# Control of mean nearest-neighbour distance in Ba2MgWO6 (Fm-3m) by strain along [001] under uniaxial stress

This section searches for the strain along [001] under uniaxial stress that gives Ba2MgWO6 (Fm-3m) a mean nearest-neighbour distance of 2.128 Å, with a tolerance of 0.002 Å. All runs use PBE, as implemented in VASP. Calculations are available only at -4.5, -3, -1.5 and 0 %.

The search begins at 0 %, with a result of 2.157 Å.

It is known that stretching a crystal usually moves its atoms apart. With the value so far too high, the search moves to −3 %, which yields 2.137 Å.

The last two runs, joined by a straight line, point to about −4.3 %. At −4.5 %, the nearest available setting, the result is 2.127 Å.

This meets the target of 2.128 Å within the tolerance, and no further runs are needed.